At which thickness of a film with (11-20) faces does the band gap of MgZnHgTe3 (P3m1) reach 2.21 eV, within 0.04 eV? Calculations with HSE06 in VASP answer this. Geometries come from a prior relaxation with PBEsol. The choice of setting is restricted to 4.5, 6.7, 9 and 11.2 Å.

First run: 11.2 Å, with 2.02 eV. The first run used an extreme setting and gave a value that is too low, which leaves settings on one side only. The next is 6.7 Å, giving 2.29 eV. The target lies between the results at 6.7 Å and 11.2 Å, so the next run is at 9 Å, between them. It gives 2.19 eV. The target 2.21 eV is met within the tolerance, which ends the search after three runs.